## Selection by bulk modulus from crystals that contain manganese

The task in this entry is to find, among 13 crystals that contain manganese, one whose bulk modulus is 125 GPa within 6 GPa. Each candidate is calculated separately with PBE in VASP 6.6.1.

For each candidate, the table gives its volume per atom from earlier calculations.

| candidate | volume per atom (Å³) |
|---|---|
| TiVMnCo (P4mm) | 12.515 |
| MnCdTe2 (R3m) | 34.081 |
| MgMnSe2 (P-4m2) | 25.779 |
| MnNi2Sn (Heusler) | 13.903 |
| Li6MnCl8 (Fm-3m) | 18.532 |
| Mg2MnIn (Heusler) | 20.099 |
| MnTlNi2 (Heusler) | 14.436 |
| MnNi2Si (Heusler) | 11.548 |
| Mg7Mn (Fm-3m) | 21.447 |
| MnCdSe2 (R3m) | 27.737 |
| Mn3PdN (Pm-3m) | 12.167 |
| Mn6Ga2CN (P4/mmm) | 10.895 |
| Mn3Al (Fm-3m) | 11.646 |

I choose candidates with the help of earlier results for crystals that contain manganese: in these, the volume per atom and the bulk modulus mostly move in opposite directions, so a larger volume per atom points to a lower bulk modulus. MgMnSe2 comes first and gives 47 GPa. The value falls short of the target. Next comes Li6MnCl8, with a smaller volume per atom of 18.532 Å³, and it gives 28 GPa. This goes against the rule: Li6MnCl8 lies further from the target than before. So volume per atom alone does not settle the matter, and I continue. To bring the value up I take MnNi2Si, whose volume per atom of 11.548 Å³ is smaller. It yields 181 GPa. A linear estimate from the last two results places the target near a volume per atom of 14.104 Å³. The closest remaining candidate is MnNi2Sn (13.903 Å³). It gives 141 GPa. From the last two results, a straight line points to a volume per atom of about 14.845 Å³. I take MnTlNi2, whose volume per atom of 14.436 Å³ is the closest remaining, and get 126 GPa. This crystal fits 125 GPa, and it ends the search after five runs.